Which of 13 crystals of space group Cmmm that contain nickel has a shear modulus of 60.70 GPa, within 1.00 GPa? We calculate the shear modulus with PBEsol in the unnamed plane-wave code, one candidate at a time.

Before we start, it helps to look at the formation energy of each candidate, which is known from earlier calculations.

```
candidate   formation energy (eV/atom)
Ti6Co2NiW3                       −0.21
ThYNi4B4C2                       −0.54
In3Ni2Au                         −0.21
Al14NiPt                         −0.19
Al4Ni3Pt                         −0.74
In3CoNi2                         −0.12
Y2AlGaNi8                        −0.51
In3Ni2Cu                         −0.17
Al4Ni3Cu                         −0.57
Al4Ni3Ag                         −0.51
Al3FeNi4                         −0.49
Ti6CoNi2W3                       −0.21
In3Ni2Ag                         −0.13
```

Earlier results tell us something helpful about crystals of space group Cmmm that contain nickel: those with a higher formation energy mostly have a lower shear modulus. We let this guide the search.

Our first calculation is for Al14NiPt, with a result of 51.93 GPa.

Too low. The next candidate should have a lower formation energy, so we take Al3FeNi4, at −0.49 eV/atom, and get 61.24 GPa.

This crystal matches the target closely enough, and the search is complete.